The goal is the pressure that brings the volume per atom of H2C6S2I2O (P-1) to 14.77 Å³, with a tolerance of 0.10 Å³. The runs use optPBE-vdW in VASP. Our setup supports runs at 0, 1.5, 3 and 4.5 GPa only.

Starting at 0 GPa, the calculation gives 17.74 Å³. The value so far is too high. Since pressure lowers the volume per atom, the search moves to 3 GPa, which gives 15.19 Å³.

The result moves toward the target but falls short, so we continue to 4.5 GPa and obtain 14.53 Å³. The target of 14.77 Å³ lies between the results for 3 GPa and 4.5 GPa, which are neighbouring settings, but neither result falls within the tolerance. The closest is 4.5 GPa, with 14.53 Å³. A straight line between the two results reaches the target at about 4.0 GPa.